The task: among 11 crystals that contain germanium, find a crystal with an effective electron mass of 0.21 mₑ, within 0.02 mₑ. VASP 6.6.1 with r2SCAN+rVV10 calculates one candidate after another. Before these calculations, the crystal structures were relaxed with PBEsol. The following table collects the minimum direct gap of the candidates, as earlier calculations give it.

| candidate | structure | minimum direct gap (eV) |
|---|---|---|
| Mg2SiGeN4 | P2_1 | 4.167 |
| HfGeO4 | P-4m2 | 1.656 |
| Al2Ga2GeO8 | C2/m | 3.697 |
| Si3Ge3N8 | C2 | 3.650 |
| Cu2GeS3 | Cc | 0.406 |
| ZnGa2GeO6 | I4/m | 0.665 |
| GeSn3O8 | Cmmm | 1.531 |
| CdGeP2 | I-42d | 1.282 |
| Ti3GeO8 | Immm | 1.872 |
| Zn2GeO3 | Cm | 1.982 |
| Si3GeO8 | C2 | 5.427 |

Earlier results for crystals that contain germanium show that those with a larger minimum direct gap mostly have a larger effective electron mass, and this guides the choice of the next candidate. Starting with CdGeP2, we find an effective electron mass of 0.10 mₑ. This is too low, so the next candidate has a larger minimum direct gap: Zn2GeO3, with 1.982 eV. It gives 0.49 mₑ. The last two points, on a straight line, place the target near a minimum direct gap of 1.479 eV. We choose GeSn3O8, whose minimum direct gap of 1.531 eV comes closest, and obtain 0.21 mₑ. The crystal thus fulfils the condition, and the search ends after three runs.